## Looking for a crystal with a chosen formation energy among crystals that contain caesium

I tried to identify which of 9 crystals that contain caesium has a formation energy matching -0.3311 eV/atom within 0.0600 eV/atom. For this I ran PBE calculations in Quantum ESPRESSO 7.5, one candidate at a time. The table below lists the mean atomic mass of each candidate, which was already known.

\begin{tabular}{lr}
\hline
candidate & mean atomic mass (u) \\
\hline
Cs3KAg2BiSb (Pm) & 123 \\
Cs3KSe6 (Cm) & 91 \\
Cs2TiWCl6 (P-3m1) & 71 \\
CsLiCoF4 (P4/mmm) & 39 \\
CsPbIBr2 (Pmmm) & 125 \\
CsHf2AlS5O (Amm2) & 69 \\
Cs2CdCl2F2 (I4/mmm) & 70 \\
CsReS4 (I4\_1/amd) & 75 \\
Cs2RbPb3I9 (P-3m1) & 141 \\
\hline
\end{tabular}

Since earlier results for crystals that contain caesium show that a higher mean atomic mass mostly means a higher formation energy, I used the mean atomic mass to decide where to look next. My first calculation was for CsReS4, with a result of -0.6074 eV/atom. This was too low, so I chose a crystal with a higher mean atomic mass next: Cs3KSe6, whose mean atomic mass is 91 u. It gave -0.8242 eV/atom. The result of Cs3KSe6 went against the trend I had assumed, which means the mean atomic mass does not explain everything. I continued with the remaining candidates. Since the result was below the target, I moved to a higher mean atomic mass and tried Cs3KAg2BiSb (123 u), which gave -0.3674 eV/atom. This crystal is the one I was looking for, so the search ended there.